## Reaching a target band gap in Ag2Se (Pn-3m) by varying the pressure

We want the pressure at which Ag2Se (Pn-3m) has a band gap of 2.975 eV. A deviation of up to 0.004 eV is acceptable. The calculations use GLLB-SC in GPAW. The atomic positions and cells had already been relaxed with LDA. Only the settings 0, 0.5, 1 and 1.5 GPa are open to us.

The search starts at 0 GPa, which gives 2.946 eV. The search starts at the edge of the range of settings. That first value is already too low. So every remaining candidate lies on one side. Next comes 1 GPa. The result is 3.001 eV. The last two runs define a straight line. That line hits the target at roughly 0.53 GPa. The run at 0.5 GPa, the nearest setting, gives 2.974 eV. This meets the target within the tolerance. The search took three runs.